Which of 13 tin-doped crystals has a substitution energy of 3.604 eV, within 0.100 eV? Candidates are calculated one at a time with PBE+D3(BJ) using VASP 6.6.1. The following values of the change in volume per atom were calculated earlier. There is one per candidate.

```
candidate       crystal structure                      defect  change in volume (%)
BiIO                       P4/nmm  Sn-doped, cell of 24 atoms                 −0.73
HfSeS                       P-3m1  Sn-doped, cell of 36 atoms                  0.93
RhAsI                        P3m1  Sn-doped, cell of 27 atoms                  1.66
MoSeS                        C2/m  Sn-doped, cell of 24 atoms                  3.59
In4TeSe2S                    P3m1  Sn-doped, cell of 32 atoms                  0.57
Sb2TeSeS                      R3m  Sn-doped, cell of 35 atoms                 −0.49
BiSbS2I2                   Pmc2_1  Sn-doped, cell of 24 atoms                 −0.38
LiInI2Br2                    P2/m  Sn-doped, cell of 24 atoms                  0.11
Bi2Sb2Te3Se3                  R3m  Sn-doped, cell of 30 atoms                 −0.99
Al4Te2SeS                    P3m1  Sn-doped, cell of 32 atoms                  0.80
TiBr3                    P6_3/mcm  Sn-doped, cell of 24 atoms                  9.08
Al2Cu2Bi2S3Cl8             P6_3/m  Sn-doped, cell of 34 atoms                 −0.21
Al2SeS                      P-6m2  Sn-doped, cell of 32 atoms                  0.51
```

Earlier results for tin-doped crystals show a trend. Those with a larger change in volume per atom mostly have a higher substitution energy. This trend guides the choice of candidates.

The first candidate is Sn-doped MoSeS. Its substitution energy comes out as 4.830 eV. The last result is too high. A smaller change in volume per atom should help, so Sn-doped HfSeS (0.93 %) is calculated. It gives 3.537 eV. The target is met by Sn-doped HfSeS, with 3.537 eV, after two runs.